Using mBJ in VASP 6.6.1, the biaxial strain in the (100) plane is varied until the minimum direct gap of GeO2 (rutile) lies within 0.030 eV of 2.955 eV. Structures used here come from an earlier relaxation with PBE. Runs are possible at 0, +0.8, +1.6 and +2.4 % only, so the answer has to be one of these settings.

The search begins at +2.4 %, with a result of 2.656 eV.

Starting at the edge of the range produced a result that was too low. The search therefore continues on the one remaining side with +1.6 %, for which the calculation gives 2.776 eV.

The direction was right, the distance not. At +0.8 %, further on, the result is 2.897 eV.

Further along in the same direction, the run at 0 % gives 3.025 eV.

No available setting reaches the target of 2.955 eV within the tolerance. It lies between the results for the neighbouring settings 0 % and +0.8 %, but neither comes close enough. The closest is +0.8 %, with 2.897 eV, and a straight line between the two results reaches 2.955 eV at about +0.44 %.